A crystal with a mean nearest-neighbour distance of 2.85 Å (tolerance 0.04 Å) is sought among 13 crystals that contain lithium. Each candidate is calculated in turn, using r2SCAN in VASP 6.6.1. For every candidate the mean atomic mass is known beforehand. It is given below.

| candidate | structure | mean atomic mass (u) |
|---|---|---|
| Li2O | antifluorite | 10 |
| K2LiF6 | P-62m | 22 |
| Li2CdSb | Heusler | 62 |
| Li7Mn4RhO12 | C2 | 23 |
| Li2BrCl | Fd-3m | 32 |
| LiNb4O5F | P4/mmm | 43 |
| NaLi2LaSb2 | P-3m1 | 70 |
| LiAg2Sn | Pm-3m | 85 |
| Li3Pb | Fm-3m | 57 |
| LiAsO3 | R-3 | 26 |
| LiAg3 | I4/mmm | 83 |
| Li7NbO6 | R3 | 17 |
| Li2Al3Ag3 | Pmmn | 52 |

Previous results show that, for crystals that contain lithium, the mean atomic masses and mean nearest-neighbour distances mostly rise together: a higher mean atomic mass goes with a larger mean nearest-neighbour distance. The choice was made accordingly. Starting with Li2BrCl, a mean nearest-neighbour distance of 2.62 Å is obtained. To raise the value, LiNb4O5F is calculated (mean atomic mass 43 u, higher): 2.15 Å. Departure from the rule of thumb at LiNb4O5F: the result moved away from the target. More than the mean atomic mass is involved. The search is continued. To raise the value, LiAg3 is calculated (mean atomic mass 83 u, higher): 2.85 Å. The crystal sought is therefore this one. No further candidates were examined.